This search looks for the biaxial strain in the (100) plane that brings the mean nearest-neighbour distance of GaCuSe2 (I-42d) to 2.403 Å within 0.001 Å, using the unnamed plane-wave code with r2SCAN+D4. The set of settings that can be run is fixed to -0.5, 0, +0.5 and +1 %.

At +1 %, the first calculation comes out at 2.409 Å. The current result is too high. It is known that stretching a crystal usually moves its atoms apart, so the search continues with 0 %. This gives 2.403 Å. The result falls within the tolerance, which completes the search.